The task is to find, among 10 films with (010) faces, a crystal with an ionisation energy of 5.7 eV, within 0.1 eV. Candidates are calculated one at a time with PBEsol+D3(BJ) in SIESTA 5.4.2. Prior to these calculations, the structures were relaxed with PBEsol. For each candidate, the band gap from previous calculations is given in the table below.

| candidate | crystal structure | film | band gap (eV) |
|---|---|---|---|
| Mg3ZnO4(010) | C2/m | 4.5 Å | 0.685 |
| Ga4InSb4P(010) | Cm | 8.6 Å | 0.755 |
| Si2N2O(010) | Cmc2_1 | 8.3 Å | 3.010 |
| Cd2SeS(010) | Pmc2_1 | 14.6 Å | 1.218 |
| SiGeO4(010) | Cmmm | 6.1 Å | 2.454 |
| ZnCd3Se4(010) | Cm | 4.2 Å | 2.566 |
| Al2B2SbAs3(010) | Cm | 3.7 Å | 1.349 |
| In2Ag3BiO6(010) | C2/m | 10.2 Å | 1.605 |
| Na3AlGeSe(010) | Ima2 | 20.6 Å | 0.503 |
| GaIn3N4(010) | Cm | 8.6 Å | 0.609 |

Among films with (010) faces, those with a larger band gap have mostly had a higher ionisation energy in earlier results, and the search uses this as a guide.

First, Ga4InSb4P(010) is calculated. Its ionisation energy is 4.6 eV.

The result is too low. The next candidate, Cd2SeS(010), has a larger band gap (1.218 eV) and gives 5.7 eV.

This lies inside the tolerance, which identifies this crystal as the one sought.